**Determination of the share of Te replaced by Se at which AgTe3 (Im-3m) attains a prescribed mean nearest-neighbour distance**

The task is to find the share of Te replaced by Se at which the mean nearest-neighbour distance of AgTe3 (Im-3m) reaches 2.8183 Å, within 0.0100 Å. This is answered by calculations with PBEsol in GPAW 26.7.0. A run may be performed at each of the settings 0, 33.3, 66.7 and 100 %, but at no other setting.

A first run is made at 100 %. It gives 2.7305 Å.

The first run, at the extreme setting, gave a value that was too low, which leaves only one direction open. The run at 66.7 % comes next and yields 2.8134 Å. The target is reached at 66.7 %, where the result is 2.8134 Å. This required two runs.